At which strain along [001] under uniaxial stress does the density of Ta2O5 (Cmmm) reach 7.571 g/cm³? We allow a tolerance of 0.010 g/cm³ and find the answer with PBE calculations in Quantum ESPRESSO 7.5. It helps to know from the start that runs are possible only at -1.5, 0, +1.5 and +3 % and at no setting in between.

The first run, at 0 %, gives 7.479 g/cm³. The value so far is too low. We know that stretching a crystal usually lowers its density, so the next setting should lie on the side this points to. We try -1.5 %, which gives 7.577 g/cm³. This run, at -1.5 %, gives 7.577 g/cm³ and so meets the target. We are done after two runs. Interpolating between our results, we find that the value would be exactly 7.571 g/cm³ at about -1.41 %.